Finding the pressure that gives TaGa3 (I4/mmm) the wanted lattice parameter c

I want to know at which pressure the lattice parameter c of TaGa3 (I4/mmm) comes to 8.574 Å, within 0.010 Å. To find out, I run PBEsol calculations in CP2K. I can only run the calculation at the following settings: 0, 3, 6 and 9 GPa.

I begin at 6 GPa, which gives 8.547 Å. My result is too low at this point. Since pressure usually shortens the lattice parameters, the next setting should be 0 GPa. It gives 8.668 Å. Somewhere between 0 GPa and 6 GPa the target must be reached, so I run 3 GPa next. The result is 8.605 Å. Neither 3 GPa nor 6 GPa gives a result within the tolerance, although the target of 8.574 Å lies between them and no setting is available in between. The closest is 6 GPa with 8.547 Å. Interpolating linearly, I estimate that the target is reached at about 4.6 GPa.